# Mean nearest-neighbour distance of Ga2O3 (R-3c) as a function of strain along [1-100] under uniaxial stress

We sought the strain along [1-100] under uniaxial stress at which the mean nearest-neighbour distance of Ga2O3 (R-3c) reaches 1.923 Å within 0.001 Å, using PBEsol calculations in VASP. Calculations are available only at the following settings: 0, +1.5, +3 and +4.5 %.

The search started at 0 % with a result of 1.932 Å.
A value above the target at the limiting setting restricted the search to the settings on the opposite side. Accordingly, +1.5 % was chosen for the second run, and it gave 1.929 Å.
The straight line through the last two points meets the target at roughly +4.5 %. We therefore ran +4.5 %, the nearest available setting, and obtained 1.923 Å.
This lies within the tolerance of the target value, and the search therefore stops here.